Adjustment of pressure to obtain a given minimum direct gap in Cl (Cmce)

The aim is to find the pressure for which Cl (Cmce) has a minimum direct gap of 4.385 eV, to within 0.009 eV. Calculations with HSE06+D3, carried out in VASP, serve this purpose. The set of permitted settings comprises 0, 1.5, 3 and 6 GPa and nothing beyond these.

The starting point is 1.5 GPa, which gives 4.290 eV. The result lies below the target. Since one run alone does not show which way to go, a further calculation follows at 3 GPa. It yields 4.258 eV. The last step went in the wrong direction. The next run is therefore made at 0 GPa, on the other side, and gives 4.379 eV. The value falls within the accepted tolerance, which brings the search to an end after three runs.